The change in volume per atom of LiPN2 (I-42d) as a function of pressure

Problem: determine the pressure that gives LiPN2 (I-42d) a change in volume per atom of −4.617 % ± 0.600 %. Method: PBEsol, as run in VASP. Runs can be carried out at 5, 10, 15 and 20 GPa, and at no other setting.

Starting at 10 GPa, the calculation gives −6.123 %. With the value below the target and no trend yet known, the next run is at 15 GPa. It yields −8.598 %.

A straight line through the last two runs reaches the target at about 7.0 GPa. The nearest available setting is 5 GPa, which gives −3.295 %. The target of −4.617 % falls between the results of two adjacent settings, 5 GPa and 10 GPa. Both miss the tolerance. The nearer result belongs to 5 GPa and is −3.295 %. On a straight line between the two results, the target is reached at about 7.3 GPa.